For PdPt3Si4 (Pm), I look for the biaxial strain in the (001) plane that brings the volume per atom to 15.08 Å³, with a tolerance of 0.02 Å³. Each run is a PET-OMat-S calculation in UPET. For this question, I am limited to -2.4, -1.6, -0.8 and 0 %.

The first run, at 0 %, gives 15.26 Å³. My result is too high at this point. Since stretching a crystal usually gives it more volume, the next setting should be −1.6 %. It gives 15.01 Å³. A linear estimate based on the last two runs gives about −1.15 %. Since −0.8 % is the nearest setting available, I run it and find 15.13 Å³. Neither −1.6 % nor −0.8 % gives a result within the tolerance, although the target of 15.08 Å³ lies between them and no setting is available in between. The closest is −0.8 % with 15.13 Å³. Interpolating linearly, I estimate that the target is reached at about −1.13 %.

I collect every run described above in the following table, in the order in which they were made.

\begin{tabular}{lr}
\hline
strain (\%) & volume per atom (Å³) \\
\hline
0 & 15.26 \\
-1.6 & 15.01 \\
-0.8 & 15.13 \\
\hline
\end{tabular}